Target mean nearest-neighbour distance for InAs (zinc blende): search over the share of In replaced by Ga

At which share of In replaced by Ga does the mean nearest-neighbour distance of InAs (zinc blende) reach 2.46 Å, within 0.01 Å? We answer this with LDA calculations in GPAW 26.7.0. The available settings are 0, 25, 50, 75 and 100 %. No other settings can be run.

A first calculation at 100 % yields 2.44 Å. The search started at an end of the range. That result is too low. The remaining settings all lie on one side. We run 75 % next and obtain 2.47 Å. The result meets the target of 2.46 Å within the tolerance. The search ends after two runs. By interpolation, a value of exactly 2.46 Å corresponds to about 83.3 %.